Among 10 crystals of three elements, one with a minimum direct gap of 5.836 eV, within 0.300 eV, was sought. Each candidate was calculated in turn with GLLB-SC in GPAW. Before these calculations, all structures were relaxed with r2SCAN. Known values of mean atomic mass for the candidates are listed below.

```
candidate     structure  mean atomic mass (u)
K3InF6            Fm-3m                    35
K6ZnSe4          P6_3mc                    56
TiAl2Ru           F-43m                    51
TiRuTe     half-Heusler                    92
Ge3Sn3N8           R-3m                    49
Ge2SnTe3             Cm                   108
SiGe3O8            C2/m                    31
Al2GaN3           P-3m1                    28
B3Sb2As            Imm2                    58
SrBrF            P4/nmm                    62
```

Among crystals of three elements, a higher mean atomic mass mostly went with a smaller minimum direct gap in earlier results, and the search made use of this.

1. First, K6ZnSe4 was calculated, giving 4.364 eV.
2. The value fell short of the target, so the search moved to a lower mean atomic mass, taking TiAl2Ru (51 u). It gave 0.962 eV.
3. Against expectation from the mean atomic mass, the result for TiAl2Ru moved away from the target. The search continued with other candidates. Being too low, this pointed to a crystal with a lower mean atomic mass. The choice was Al2GaN3, with 28 u, and it gave 5.861 eV.

The search ended here, since this crystal was the one being looked for.